# Tuning the volume per atom of B2PN (R3m) by biaxial strain in the (0001) plane

Aim: the biaxial strain in the (0001) plane that brings the volume per atom of B2PN (R3m) to 9.196 Å³, within 0.020 Å³. Method: GFN1-xTB in tblite 0.8.0. I can run the calculations only at the following settings: -1.5, -0.75, 0, +0.75 and +1.5 %.

At 0 %, the first calculation yields 8.973 Å³. The last run left the value too low. Given that stretching a crystal usually gives it more volume, the next setting should be +0.75 %. With it I get 9.086 Å³.

Drawing a straight line through the last two runs puts the target at roughly +1.48 %. I take +1.5 %, the nearest available, and get 9.198 Å³. The result lies within the tolerance. I end the search after three runs.